Calculations with PBEsol in SIESTA locate the biaxial strain in the (001) plane that brings the band gap of Ca3SiSe (Imma) to 0.258 eV, within 0.008 eV. Structural relaxation preceded the calculations and was done with r2SCAN. The computed data cover only the settings -3, -2, -1 and 0 %.

At 0 % the result is 0.429 eV. With the first run at the end of the range already too high, the remaining candidates lie on one side. Of these, -1 % comes next and gives 0.374 eV. A straight line through the last two runs reaches the target at about -3.1 %, and the nearest available setting, -3 %, gives 0.261 eV. This meets the target within the tolerance and concludes the search.